**Finding a crystal with a chosen formation energy among crystals that contain hafnium**

Which of 9 crystals that contain hafnium has a formation energy of −0.882 eV/atom, within 0.100 eV/atom? We calculate the formation energy for one candidate at a time. Each run uses r2SCAN in GPAW.

The table below lists the mean nearest-neighbour distance of each candidate from earlier calculations.

| candidate | mean nearest-neighbour distance (Å) |
|---|---|
| Hf2TiO6 (P-3m1) | 2.1158 |
| HfVSi (P4/nmm) | 2.5994 |
| Hf2Ti2CN3 (Cm) | 2.1875 |
| HfVMo2N4 (Pmm2) | 2.1222 |
| Ba2ZrHfO6 (P4/mmm) | 2.2678 |
| Hf2Ti4CN (P-3m1) | 2.3490 |
| HfNi2 (cubic Laves) | 2.5689 |
| BaCaZrHfO6 (I-4) | 2.1955 |
| HfTiO4 (Pmmm) | 2.0041 |

The choice is guided by earlier results for crystals that contain hafnium. In those, the mean nearest-neighbour distance and the formation energy mostly increase together. A larger mean nearest-neighbour distance therefore points to a higher formation energy.

We begin with Ba2ZrHfO6, which gives −3.616 eV/atom.

We are below the target. Next is HfVSi, with a larger mean nearest-neighbour distance of 2.5994 Å. Its result is −0.785 eV/atom.

This crystal meets the tolerance. The search ends after two runs.